The aim is to identify which of 9 crystals of the WC type has a degree of spin polarisation near the Fermi level of 49.87 %, within 2.00 %. The degree of spin polarisation near the Fermi level is calculated for one candidate at a time with PBE in GPAW. The crystal structures used here had previously been relaxed with PBEsol. Known values of the mean atomic mass for all candidates are given in the following table.

| candidate | mean atomic mass (u) |
|---|---|
| CoRh | 80.92 |
| FeCo | 57.39 |
| FePt | 125.46 |
| CoAg | 83.40 |
| CoCu | 61.24 |
| FePd | 81.13 |
| VC | 31.48 |
| FeCu | 59.70 |
| HfV | 114.72 |

The choice of candidates is guided by earlier results for crystals of the WC type, in which a higher mean atomic mass mostly goes with a higher degree of spin polarisation near the Fermi level.

A first calculation for FeCo gave a degree of spin polarisation near the Fermi level of 9.00 %. Being below the target, the result points to a higher mean atomic mass. For HfV (mean atomic mass 114.72 u), the calculation gave 48.72 %. This is within the tolerance of the target, so this crystal is the one sought, and the search was ended after two runs.